# Finding the biaxial strain in the (0001) plane at which AlInO3 (R3m) reaches a target basal-plane lattice thermal conductivity at 300 K

Here is how I found the biaxial strain in the (0001) plane at which AlInO3 (R3m) has a basal-plane lattice thermal conductivity at 300 K of 31.54 W/(m K), to within 0.40 W/(m K). All runs were done with PBEsol in VASP 6.6.1. The settings open to us are -1.5, -1, -0.5 and 0 %, and no other values can be run.

The first setting was -1.5 %, with a result of 35.85 W/(m K). Since the starting run sat at the extreme end of the range and its result was already too high, the search could only move the other way. I tried -0.5 % next and got 32.36 W/(m K). That step went the right way but not far enough, so I went further on to 0 %, which gave 30.50 W/(m K). The search ended without a match. The target of 31.54 W/(m K) lies between the results for the neighbouring settings -0.5 % and 0 %, but neither comes within the tolerance. -0.5 % is the closer one, giving 32.36 W/(m K). Interpolating linearly between the two, the target would be reached at about -0.28 %.